At which share of Ti replaced by Ta does the lattice parameter b of Ti2Si3Ge (C2) reach 8.469 Å, within 0.020 Å? We answer this with r2SCAN calculations in the unnamed plane-wave code. We can run calculations only at 0, 25, 50, 75 and 100 %.

Starting at 25 %, the calculation gives 8.342 Å. The first result falls short of the target, but one point does not fix the direction. A run at 0 % gives 8.334 Å.

Since the last step led away from the target, the next run goes to the opposite side, at 75 %, and returns 8.470 Å. That is within the tolerance, which ends the search after three runs.

All runs described above appear in the table below, in the order in which they ran.

```
share replaced (%)  b (Å)
25                  8.342
0                   8.334
75                  8.470
```